Adjustment of strain along [0001] under uniaxial stress to obtain a prescribed density for VSn2S6 (P-3m1)

For VSn2S6 (P-3m1), the strain along [0001] under uniaxial stress is varied until the density comes within 0.01 g/cm³ of 4.15 g/cm³, with each setting calculated in VASP at the rev-vdW-DF2 level. The available settings are limited to -1.5, 0, +1.5 and +3 %, and no runs are possible at other values.

A first calculation at 0 % yields 4.20 g/cm³.

The value obtained so far is too high. Since stretching a crystal usually lowers its density, the next run is made with +1.5 %, which gives 4.15 g/cm³.

The target is thereby met within the tolerance, so no further runs are made.